Finding the strain along [0001] under uniaxial stress for a set volume per atom in Mn3Fe3Ge2 (P-6m2)

The task is to find the strain along [0001] under uniaxial stress that brings the volume per atom of Mn3Fe3Ge2 (P-6m2) to 11.258 Å³, within 0.009 Å³. Each run uses PBEsol in Quantum ESPRESSO. Runs are possible at -4.5, -3, -1.5 and 0 % only.

The initial setting is 0 %, and the result is 11.434 Å³.

The value so far is too high. Since stretching a crystal usually gives it more volume, the search moves to -3 %, which gives 11.306 Å³.

The last two runs, joined by a straight line, point to about -4.1 %. The search takes -4.5 %, the nearest available, and obtains 11.255 Å³.

This result is close enough to 11.258 Å³, and the search ends after three runs.